Finding the biaxial strain in the (0001) plane at which YCu5 (P6/mmm) reaches a target density

The goal is a density of 7.65 g/cm³ for YCu5 (P6/mmm), within 0.01 g/cm³, by adjusting the biaxial strain in the (0001) plane. The runs below were done with PET-OMat-S in UPET 0.3.1. Runs can be set up at -1.5, -1, -0.5 and 0 %, but not at any setting other than these.

At -0.5 % the result is 7.60 g/cm³.

So far the result is too low, and because stretching a crystal usually lowers its density, the search moves to -1 %. That run gives 7.65 g/cm³. So -1 % does the job, giving 7.65 g/cm³. That took two runs altogether.